# Looking among crystals of 5 elements for one with a given band gap

The search covers 10 crystals of 5 elements, looking for a band gap of 2.945 eV within 0.100 eV, and each candidate is calculated individually with r2SCAN in VASP. For each candidate, the mean nearest-neighbour distance is known from previous calculations and is shown below.

```
candidate             mean nearest-neighbour distance (Å)
NaLiTaNbO6 (R3)                                    1.9649
KBaTiNbO6 (F-43m)                                  2.1606
Hf2Ti2NbC4N (Imm2)                                 2.2013
AlGaInSb2As (C222)                                 2.7429
BaCaZrTiO6 (F-43m)                                 2.1544
Zn2Cd2TeSeS2 (Pm)                                  2.4591
Sr2Ti2P2OF2 (I4/mmm)                               2.3467
Mg3Sc2Al3InO12 (Cm)                                1.9300
HfTi4RuC2N4 (C2)                                   2.0965
ScAl4GaIn2O12 (P1)                                 1.8639
```

The choice of candidates is guided by earlier results for crystals of 5 elements, in which a larger mean nearest-neighbour distance has mostly gone together with a smaller band gap. AlGaInSb2As was calculated first and gives a band gap of 0.000 eV. That is too low, so the next candidate should have a mean nearest-neighbour distance that is smaller: Sr2Ti2P2OF2, with 2.3467 Å. It gives 0.000 eV. The result is too low, so a crystal whose mean nearest-neighbour distance is smaller comes next. That is ScAl4GaIn2O12 (1.8639 Å), which gives 3.026 eV. This is the one we were after, which ends the search after three runs.